**Finding the biaxial strain in the (001) plane at which Cu5AuSn2 (Amm2) reaches a chosen density**

This part asks at which biaxial strain in the (001) plane the density of Cu5AuSn2 (Amm2) comes to 10.44 g/cm³, with a tolerance of 0.01 g/cm³. To answer this, calculations were run with PBEsol in SIESTA 5.4.2. Calculations can only be carried out at the following settings: -2.25, -1.5, -0.75 and 0 %.

The first run, at −0.75 %, gives 10.49 g/cm³.

The current result is too high. From physics it is known that stretching a crystal usually lowers its density. Following this, the next run used 0 % and gave 10.44 g/cm³.

This result is close enough to the target of 10.44 g/cm³, and the search stops after two runs.